This section describes a search among 8 crystals of space group Cm that contain nitrogen for a mean nearest-neighbour distance of 2.0624 Å, with a tolerance of 0.0100 Å. Calculations are performed with PET-OMAD-S in UPET 0.3.1, one candidate at a time. Known values of the mean atomic mass for the candidates are collected in the table below.

| candidate | mean atomic mass (u) |
|---|---|
| Ga4PN3 | 44 |
| Ta5VN6 | 87 |
| ScAl2GaIn2N6 | 40 |
| Ga6As4PN | 64 |
| YAlInN3 | 45 |
| InB2SbN2 | 48 |
| ScAlInN3 | 38 |
| AlGa3B2N6 | 28 |

The choice of candidates is guided by earlier results for crystals of space group Cm that contain nitrogen, in which a higher mean atomic mass mostly goes with a larger mean nearest-neighbour distance. As the first candidate, AlGa3B2N6 is calculated, and its mean nearest-neighbour distance comes out as 1.7029 Å. A higher mean atomic mass is sought in the next candidate because the last result lies below the target. This leads to InB2SbN2, with 48 u, which gives 1.6243 Å. The result for InB2SbN2 moved away from the target, contrary to the rule of thumb, which shows that the mean atomic mass is not the only factor. The search is continued. A higher mean atomic mass is sought in the next candidate because the last result lies below the target. This leads to Ta5VN6, with 87 u, which gives 2.0609 Å. The search ends here, since this crystal reaches the target of 2.0624 Å within the tolerance after three runs.